Using HSE06@PBE in GPAW 26.7.0, calculate the electron affinity of 12 sheets that contain sulfur one by one until one comes to 4.85 eV within 0.09 eV. These calculations use geometries relaxed earlier with PBEsol. Earlier calculations already give the band gap of every candidate. Listed below.

| candidate | band gap (eV) |
|---|---|
| Ga3Se2S | 3.08 |
| BiPS3 | 1.45 |
| ZrHfS4 | 2.05 |
| In4Se5S | 1.04 |
| Hf3SnS8 | 1.02 |
| PbPS3 | 2.87 |
| TaHgSeS2 | 2.42 |
| Hf2SeS3 | 1.65 |
| TaNbSe2S2I4 | 2.15 |
| Bi4Sb2S9 | 1.25 |
| HfSn3Se2S6 | 1.38 |
| Pt2Se3S | 2.02 |

For sheets that contain sulfur, a larger band gap has mostly gone with a smaller electron affinity in earlier results. This guides the choice here.

1. For HfSn3Se2S6, taken first, the calculated electron affinity is 5.55 eV.
2. That is above the target. Moved to a larger band gap with Pt2Se3S, at 2.02 eV. Result: 4.22 eV.
3. Linear estimate from the last two results: target near a band gap of 1.72 eV. Closest remaining candidate is Hf2SeS3 (1.65 eV). Result: 4.76 eV.

Match found: this is the crystal that was looked for. Search closed.